### Finding a crystal with a target minimum direct gap among crystals of space group R-3m

Goal: find, among 10 crystals of space group R-3m, one with a minimum direct gap of 4.49 eV (±0.20 eV). Each candidate is calculated in turn with LDA in SIESTA.

The volume per atom of every candidate is already known from previous calculations:

```
candidate	volume per atom (Å³)
MgPb3S4	23.389
BS	13.067
SrCdF4	13.882
GaS	20.866
LiSbTe2	27.099
RbBiS2	27.546
NaBiS2	22.958
KBiS2	26.032
MgZnSe2	19.114
Ba3P2O8	13.826
```

Among crystals of space group R-3m, those with a larger volume per atom have mostly had a smaller minimum direct gap in earlier results. That guides which candidate to try.

First candidate Ba3P2O8, result 5.39 eV. Above the target. A larger volume per atom is tried with MgZnSe2 (19.114 Å³), which gives 0.74 eV. Linear estimate: the target sits at a volume per atom near 14.849 Å³. Of the remaining candidates, SrCdF4 (13.882 Å³) is closest, giving 4.54 eV. This crystal fits, so the search stops.